The aim is to find the biaxial strain in the (001) plane at which the density of Si3SnO8 (Immm) reaches 5.24 g/cm³, within 0.01 g/cm³. Calculations with PBE in GPAW are used to answer this. Runs can be performed at -3, -2, -1 and 0 %, and at no settings in between.

The first run, at −2 %, gives 5.14 g/cm³.
At this point the result is too low. It is known that stretching a crystal usually lowers its density. This points the search toward −3 %, where the value is 5.23 g/cm³.
This is within the tolerance of the target, so the search ends here.